This section determines, by PW91 calculations in VASP, the biaxial strain in the (001) plane that brings the volume per atom of GeSn3 (P-4m2) to 32.9 Å³ with a tolerance of 0.1 Å³. The set of permitted settings is limited to -2.4, -1.6, -0.8 and 0 %, and any run must use one of these.

A first calculation at 0 % returns 33.4 Å³. It is known that stretching a crystal usually gives it more volume. With the present value too high, the search therefore moves to -0.8 %, which returns 33.2 Å³. Continuing in the same direction, since the last step did not go far enough, a run at -2.4 % gives 32.6 Å³. The last two points, joined by a straight line, meet the target at around -1.60 %. Taking the nearest available setting, -1.6 %, the result is 32.9 Å³. That lies within tolerance of the target of 32.9 Å³, and the search stops after four runs.

The runs described above are listed in the table below in the order in which they were carried out.

```
strain (%),volume per atom (Å³)
0,33.4
-0.8,33.2
-2.4,32.6
-1.6,32.9
```